### Choice of a crystal with a prescribed electron affinity from films with (010) faces

To find which of 11 films with (010) faces has an electron affinity of 4.380 eV within 0.060 eV, I calculated the candidates one by one using GPAW 26.7.0 at the PBEsol level. The table below lists the band gap of each candidate, taken from earlier calculations.

```
candidate        crystal structure    film  band gap (eV)
AlInP2(010)                     Cm  10.0 Å           1.55
TaNbO5(010)                     Cm   5.8 Å           2.40
YTaO4(010)                    P2/c   5.4 Å           4.65
ZrHfO4(010)                 P2_1/m   7.1 Å           3.47
AlGa2InS6(010)                  Cm   3.7 Å           1.42
RbYCdAs2(010)               Cmc2_1  22.5 Å           0.41
NaLiS2(010)                   C2/m   6.9 Å           0.85
Si6Ge3C(010)                    Cm   3.8 Å           0.70
ZrHfS4(010)                 P2_1/c  12.5 Å           0.91
Na2CdSnSe4(010)               C2/m   9.9 Å           0.48
In3Sb2P(010)                  Imm2   6.7 Å           0.26
```

Earlier results show a tendency among films with (010) faces: a larger band gap mostly goes with a smaller electron affinity. This served as a guide for the choice.

A first calculation for YTaO4(010) gave 3.043 eV. This is too low, so I turned to a crystal with a smaller band gap: TaNbO5(010), whose band gap is 2.40 eV. It gave 3.806 eV. I estimated the required band gap at about 0.71 eV with a straight line through the last two points. Si6Ge3C(010), at 0.70 eV, was the closest match left and gave 4.423 eV. Its value matches the target of 4.380 eV within the tolerance, so this is the crystal I was looking for.